**Picking one of the crystals of space group P4/mmm by its density**

Which of 9 crystals of space group P4/mmm has a density of 4.6 g/cm³, within 0.1 g/cm³? The density is calculated with AM05+U in VASP 6.6.1, one candidate at a time. For every candidate the mean atomic mass is known in advance. It is given in the table below.

| candidate | mean atomic mass (u) |
|---|---|
| MgZnO2 | 30.4 |
| ZrTiPb2O6 | 64.9 |
| WMoO6 | 47.0 |
| Ba2TiSnO6 | 53.7 |
| Ca2TiSnO6 | 34.3 |
| Sr2TiSnO6 | 43.8 |
| TiGe2SnO6 | 40.8 |
| Ca2ZrTiO6 | 31.5 |
| Mg2ZrTiO6 | 28.4 |

Among crystals of space group P4/mmm, a higher mean atomic mass has mostly gone with a higher density in earlier results. The search uses this to pick candidates. For WMoO6, the first candidate, the result is 5.7 g/cm³. Above the target. Next is Ca2TiSnO6, with a mean atomic mass of 34.3 u, which is lower. The calculation gives 4.6 g/cm³. So this crystal meets the target 4.6 g/cm³, and no further candidates need to be checked.